To see at which thickness of a film with (101) faces IrO2 (rutile) attains a density of states near the Fermi level of 0.590 states/eV per atom, within 0.006 states/eV per atom, we run a sequence of calculations with PBEsol in GPAW. The crystal structures were relaxed beforehand with r2SCAN. The calculations are limited to a fixed set of settings, namely 5.2, 7.7, 10.3 and 12.9 Å, and no values in between are available.

We begin at 10.3 Å and obtain 0.554 states/eV per atom. The result lies below the target, and one run alone does not tell us the direction. At 12.9 Å we get 0.546 states/eV per atom. That moved away from the target. The next run is on the other side, at 7.7 Å, and gives 0.592 states/eV per atom. With this the target of 0.590 states/eV per atom is reached within the tolerance, and the search ends after three runs.